Solution sheet: pressure and the lattice parameter a of Ni3Cu3Sn2 (R-3m)

Goal: the pressure where Ni3Cu3Sn2 (R-3m)'s lattice parameter a comes to 4.1775 Å, within 0.0040 Å. Calculations are done with MACE-MPA-0 in MACE. Runs are possible only at 0, 2.5, 5, 7.5 and 10 GPa.

The calculation at 0 GPa comes first. It gives 4.2405 Å. The value so far is too high. We know that pressure usually shortens the lattice parameters. So the next setting is 5 GPa. It gives 4.1952 Å. A linear estimate from the last two runs gives about 7.0 GPa. The closest setting we can use is 7.5 GPa. The result is 4.1757 Å. That is close enough. The search took three runs.